Sought: a crystal among 12 crystals of space group I-4m2 that contain nitrogen whose shear modulus is 69.8 GPa, within 4.0 GPa. The shear modulus is obtained with PET-OMat-S in UPET 0.3.1, for one candidate at a time.

The following table lists the candidates together with their mean nearest-neighbour distance, taken from earlier calculations.

| candidate | mean nearest-neighbour distance (Å) |
|---|---|
| In5As2N3 | 2.32 |
| Hf4CN2 | 2.24 |
| GaB2PN2 | 1.79 |
| Al5As2N3 | 2.06 |
| Al3PN2 | 2.01 |
| Ga3As2N | 2.27 |
| Ti2W2CN | 2.04 |
| Al3As2N | 2.23 |
| In3As2N | 2.46 |
| AlGa2PN2 | 2.04 |
| Ti2V2CN | 2.00 |
| AlGa2P2N | 2.21 |

A trend known from earlier results for crystals of space group I-4m2 that contain nitrogen was used: a larger mean nearest-neighbour distance mostly goes with a lower shear modulus.

The first candidate is Al3As2N, and its shear modulus comes out as 54.8 GPa.

A crystal with a smaller mean nearest-neighbour distance is required, as the last value is too low. AlGa2P2N, whose mean nearest-neighbour distance is 2.21 Å, yields 57.1 GPa.

With the result too low, Al5As2N3 is taken next, as its mean nearest-neighbour distance of 2.06 Å is smaller. It gives 49.6 GPa.

For Al5As2N3, the value moves away from the target, which shows that the mean nearest-neighbour distance is not the only factor. The search is continued nonetheless. Since the value is too low, a candidate with a smaller mean nearest-neighbour distance is chosen. Ti2V2CN (2.00 Å) gives 69.3 GPa.

The target 69.8 GPa is thereby met, so this crystal was taken as the one looked for.